Goal: find which of 12 crystals that contain selenium has a refractive index of 2.392, within 0.030. The refractive index is calculated for one candidate at a time with r2SCAN+D4 in the unnamed code. From earlier calculations, minimum direct gap for each candidate is as follows.

| candidate | structure | minimum direct gap (eV) |
|---|---|---|
| InSe | Pnnm | 1.6 |
| LiAlSe2 | I-42d | 3.5 |
| MgSe | P6_3mc | 3.4 |
| Zn4SeS3 | P3m1 | 2.2 |
| SiSe2 | C222_1 | 2.3 |
| MgSe | zinc blende | 3.4 |
| AlSe | Pnnm | 1.9 |
| MgAlGaSe4 | I-4 | 3.0 |
| Mg3Zn2CdSe3S3 | P31m | 2.4 |
| GaSe | Pnnm | 2.1 |
| Zn4SeS3 | P-43m | 2.4 |
| LiGaSe2 | I-42d | 2.8 |

Earlier results for crystals that contain selenium show that those with a larger minimum direct gap mostly have a lower refractive index. This guides the choice.

The first candidate is GaSe. Its refractive index comes out as 2.749.

The value lies above the target. A larger minimum direct gap is called for, and MgAlGaSe4, at 3.0 eV, gives 2.323.

The last two results give a linear estimate of about 2.9 eV for the minimum direct gap. Among the remaining crystals LiGaSe2 is closest, at 2.8 eV. It gives 2.313.

Against the rule of thumb, LiGaSe2 moved the result away from the target. So the minimum direct gap is not the only factor. Searching on. To raise the result, the next crystal has a smaller minimum direct gap: Mg3Zn2CdSe3S3, at 2.4 eV. Its calculation gives 2.220.

The result for Mg3Zn2CdSe3S3 moved away from the target, against the rule of thumb, so the minimum direct gap is not all that counts. The search goes on. Since the value is too low, Zn4SeS3 (P3m1) is tried next for its smaller minimum direct gap of 2.2 eV. It gives 2.376.

That matches the target of 2.392 within the tolerance. Search done after five runs.